We search 8 crystals with the Heusler structure that contain tin for an elastic constant C12 of 136.2 GPa within 2.0 GPa, running r2SCAN in VASP 6.6.1 for one candidate after another.

For each candidate, the formation energy is already known from previous calculations:

```
candidate  formation energy (eV/atom)
MnPd2Sn                        -0.538
MnAu2Sn                        -0.133
FeRu2Sn                        -0.100
ZrCo2Sn                        -0.431
TiRu2Sn                        -0.651
MgNi2Sn                        -0.252
ZrFe2Sn                        -0.042
MnAg2Sn                         0.077
```

The choice of candidate follows a trend seen in earlier results for crystals with the Heusler structure that contain tin: a higher formation energy mostly comes with a lower elastic constant C12. The search begins with MgNi2Sn, whose elastic constant C12 is 112.0 GPa. That is too low, so a crystal with a lower formation energy comes next: MnPd2Sn, with a formation energy of -0.538 eV/atom. It gives 135.1 GPa. With this result, the sought crystal is found and the search is complete.